# Finding the right strain along [001] under uniaxial stress for a chosen Fermi velocity in Zn2PbBi (Pm)

The aim is to find the strain along [001] under uniaxial stress that gives Zn2PbBi (Pm) a Fermi velocity of 9.389 ×10⁵ m/s, within 0.004 ×10⁵ m/s. This is worked out with a series of calculations using PBE in Quantum ESPRESSO 7.5. Results can be obtained for -1.6, -0.8, 0, +0.8 and +1.6 % and nothing in between.

At 0 %, the first calculation comes out at 9.398 ×10⁵ m/s. That lies above the target. To see which way to go, a second run is made at +0.8 %, and it gives 9.376 ×10⁵ m/s. The target of 9.389 ×10⁵ m/s turns out to lie in a gap between two neighbouring settings, 0 % and +0.8 %. Neither result is within the tolerance, so no setting qualifies. The closer one is 0 %, with 9.398 ×10⁵ m/s, and a straight-line estimate between them places the target at about +0.33 %.